### Looking through crystals that contain arsenic for the right mean nearest-neighbour distance

Among 14 crystals that contain arsenic, I looked for one with a mean nearest-neighbour distance of 2.420 Å, within 0.020 Å, calculating one at a time with r2SCAN in GPAW 26.7.0.

Below is the mean atomic mass of each candidate, which was known beforehand.

<table>
<tr><th>candidate</th><th>mean atomic mass (u)</th></tr>
<tr><td>AlAs (zinc blende)</td><td>51.0</td></tr>
<tr><td>AlGa2BAs4 (Cm)</td><td>59.6</td></tr>
<tr><td>ScNiAs (half-Heusler)</td><td>59.5</td></tr>
<tr><td>GaB2As3 (Imm2)</td><td>52.7</td></tr>
<tr><td>ZnCdSn2As4 (I-4)</td><td>89.4</td></tr>
<tr><td>Al2SbAs (P4/mmm)</td><td>62.7</td></tr>
<tr><td>V4AsPC2 (P-6m2)</td><td>41.7</td></tr>
<tr><td>B3AsP2 (I-4m2)</td><td>28.2</td></tr>
<tr><td>Ga2BiAs (P-4m2)</td><td>105.8</td></tr>
<tr><td>LiGa3As2Se2 (P-4m2)</td><td>65.5</td></tr>
<tr><td>Al4SbAs3 (P-43m)</td><td>56.8</td></tr>
<tr><td>Al2CuAsSe2 (I-4m2)</td><td>58.4</td></tr>
<tr><td>In4As3P (Cm)</td><td>89.4</td></tr>
<tr><td>Ga5InAs3P3 (Cm)</td><td>65.1</td></tr>
</table>

Among crystals that contain arsenic, a higher mean atomic mass has mostly gone with a larger mean nearest-neighbour distance in earlier results. That steered which candidate I picked next.

Starting with GaB2As3, I got a mean nearest-neighbour distance of 2.138 Å. Since the result was too low, I moved to a crystal with a higher mean atomic mass, ZnCdSn2As4 (89.4 u), and got 2.533 Å. To bring the value down, I chose Ga5InAs3P3, with a lower mean atomic mass of 65.1 u, and it gave 2.415 Å. That puts it within the tolerance, so I stopped the search with this crystal.